Among 10 crystals of space group P3m1, we look for one whose band gap is 2.50 eV, give or take 0.10 eV, using RPBE in GPAW to calculate one candidate after another.

Each candidate's formation energy has been calculated before. The values are as follows.

```
candidate  formation energy (eV/atom)
Cd2TeO                         −0.485
GaAlN2                         −0.713
Mn2TeO                         −0.478
Si4GeC                          0.358
YInN2                          −0.568
LaYO3                          −3.260
Si4GePb                         0.213
Hg3TeSeS                       −0.068
HfSiC2                         −0.101
MgSnTeSe                       −0.590
```

Within crystals of space group P3m1, earlier results link a higher formation energy to a smaller band gap in most cases. That link steers the choice. We begin with Si4GePb. Its band gap comes out as 0.00 eV. The value falls short, which calls for a lower formation energy. Next comes GaAlN2, with −0.713 eV/atom, and it yields 2.50 eV. That matches the target of 2.50 eV within the tolerance, so the search ends with this crystal.